**Search over biaxial strain in the (001) plane for a specified maximum zone-centre phonon frequency without LO shift of LuH2 (fluorite)**

At what biaxial strain in the (001) plane does LuH2 (fluorite) have a maximum zone-centre phonon frequency without LO shift of 1244.23 cm⁻¹, within 2.00 cm⁻¹? This is determined by calculation, using PBEsol in VASP. For this study, calculations are possible at -3, -2, -1 and 0 % and at no other setting.

At 0 % the result is 1207.55 cm⁻¹. Starting from an extreme setting produced a value that is too low, so every remaining candidate lies on the opposite side. Running -2 % next yields 1231.21 cm⁻¹. A straight line through the last two runs suggests -3.1 %. The nearest setting that can be used is -3 %, giving 1242.96 cm⁻¹. This is within tolerance of the target, so the search ends after three runs.